Task: find the pressure at which HfWO5 (Pmma) has a mean nearest-neighbour distance of 1.9096 Å, give or take 0.0009 Å. Each run uses PBEsol in GPAW 26.7.0. The available settings are 0, 2.5, 5 and 10 GPa. No others can be run.

To begin, we take 5 GPa. This yields 1.9057 Å.

The result so far is too low. Physics gives a guide here: pressure usually brings the atoms closer together. Following it, we choose 2.5 GPa and obtain 1.9102 Å. This is within the tolerance, so the search ends.